Which strain along [0001] under uniaxial stress gives MgZn2CdO4 (R3m) the desired volume per atom

We seek the strain along [0001] under uniaxial stress that brings the volume per atom of MgZn2CdO4 (R3m) to 12.78 Å³. The tolerance is 0.01 Å³. Calculations use r2SCAN in VASP 6.6.1. Calculations are available only at -2, -1, 0, +1 and +2 %.

The first run, at 0 %, gives 12.87 Å³. Because stretching a crystal usually gives it more volume, a result that is too high points to -1 %. That setting gives 12.82 Å³. Drawing a straight line through the last two results points to about -1.8 %. At the nearest setting, -2 %, the result is 12.78 Å³. It matches the target of 12.78 Å³ within the tolerance. No further runs are needed.

The table below lists all runs in the order in which they were made.

```json
[
  {"strain (%)": 0, "volume per atom (Å³)": 12.87},
  {"strain (%)": -1, "volume per atom (Å³)": 12.82},
  {"strain (%)": -2, "volume per atom (Å³)": 12.78}
]
```